For CoGe (P2_13), we ask which pressure gives a maximum zone-centre phonon frequency without LO shift of 306.4 cm⁻¹, with a tolerance of 0.9 cm⁻¹, and answer it with r2SCAN runs in GPAW. Runs can be performed at 0, 2, 4, 6 and 8 GPa, but not at any intermediate setting.

Our first run is at 8 GPa and gives 319.9 cm⁻¹. A value that is too high at an end setting leaves only one direction open. Moving that way, we try 4 GPa next and find 310.7 cm⁻¹. A straight line through the last two runs reaches the target at about 2.1 GPa. The nearest available setting, 2 GPa, gives 306.0 cm⁻¹. The result falls within the tolerance, and no further runs are needed.